Finding the biaxial strain in the (0001) plane that gives Mg2AsCl (R3m) the minimum direct gap I want

The question is at which biaxial strain in the (0001) plane the minimum direct gap of Mg2AsCl (R3m) reaches 0.606 eV, within 0.008 eV, and HSE06 calculations in VASP are used to find it. The geometries used here come from an earlier relaxation with PBEsol. We can run the calculation at -3, -1.5, 0, +1.5 and +3 % and at no other setting.

Starting at 0 %, the calculation yields 0.654 eV. That is too high, and since a single run does not show which way to go, a second run was made at +1.5 %, giving 0.673 eV. Drawing a straight line through the two most recent points puts the target near -3.8 %, so the next run is at -3 %, the closest setting available, and it yields 0.532 eV. The target is bracketed by the runs at -3 % and 0 %. Trying -1.5 %, which lies between the two, gives 0.608 eV. The result is within the tolerance, which ends the search after four runs.